## Crystals of space group Pm that contain platinum screened for volume per atom

We look for a volume per atom of 12.8 Å³, within 0.2 Å³, among 10 crystals of space group Pm that contain platinum. Each candidate gets its own EAM calculation in LAMMPS.

The mean atomic mass is known for every candidate. It is given below:

| candidate | mean atomic mass (u) |
|---|---|
| Cu4AgPt | 92.9 |
| Co2Pd5Pt | 105.6 |
| AgPt | 151.5 |
| Fe5Ni4Pt3 | 91.6 |
| Fe3CoNi6Pt2 | 80.7 |
| Co10NiPt5 | 101.5 |
| Fe3Co3Ni5Pt | 69.4 |
| Fe3Co3Ni3PdPt2 | 84.7 |
| Fe3Co3Ni3Pd2Pt | 77.4 |
| Ag5Pt3 | 140.6 |

Earlier work on crystals of space group Pm that contain platinum links mean atomic mass to volume per atom. A higher mean atomic mass mostly comes with a larger volume per atom. The choice of candidates follows this.

We start with Fe3Co3Ni5Pt, which gives 11.3 Å³.

The result is below the target, so we pick a crystal with a higher mean atomic mass. This is Cu4AgPt, with 92.9 u. It yields 13.1 Å³.

A linear estimate from the last two results points to a mean atomic mass of about 89.0 u. The closest candidate left is Fe5Ni4Pt3, with 91.6 u. Its result is 11.7 Å³.

The search ends without a match. The results so far and the search rule place the wanted mean atomic mass between 91.6 u and 92.9 u. None of the untried candidates falls in that range. The closest result was 13.1 Å³, for Cu4AgPt.